At which biaxial strain in the (111) plane does AlSb (zinc blende) have a minimum direct gap of 2.189 eV? A deviation of up to 0.009 eV is accepted. The search uses HSEsol calculations run in VASP 6.6.1. The crystal structures had been relaxed with r2SCAN before these calculations. No runs can be made at settings other than -2, -1, 0, +1 and +2 %.

Run 1: 0 %. Result: 2.126 eV. This is below the target. A second point is needed to see the trend. It is taken at −1 % and gives 2.194 eV. This matches the target of 2.189 eV closely enough. The search ends.